**A target density among crystals of space group Fmmm**

Calculations with r2SCAN in VASP are used to find which of 11 crystals of space group Fmmm has a density of 14.910 g/cm³. Candidates are taken one by one, and a deviation of up to 0.500 g/cm³ is accepted. The mean atomic mass is already known for every candidate:

| candidate | mean atomic mass (u) |
|---|---|
| Sc2PCl | 39 |
| Ta2Mo | 153 |
| W3Mo2Si10 | 68 |
| Ga2TeS | 75 |
| Nb2Re | 124 |
| In2TeS | 97 |
| Al2TeS | 53 |
| W2Mo | 155 |
| Rb2Co3S4 | 53 |
| AgSnPb | 145 |
| Cs2Pt3Se4 | 130 |

Previous results for crystals of space group Fmmm suggest a link: a higher mean atomic mass mostly comes with a higher density. The choice of candidates follows this. For a start, Rb2Co3S4 is taken. Its density is 3.987 g/cm³. Since the value is too low, W2Mo is chosen next for its higher mean atomic mass, 155 u. It gives 16.162 g/cm³. A straight line through the last two results puts the target at a mean atomic mass of about 145 u. Of the remaining candidates, AgSnPb comes nearest, with 145 u, and gives 9.602 g/cm³. By a linear estimate from the last two results, the target lies near a mean atomic mass of 153 u. The closest candidate left is Ta2Mo (153 u). It gives 14.725 g/cm³. This is the crystal the search was aiming for.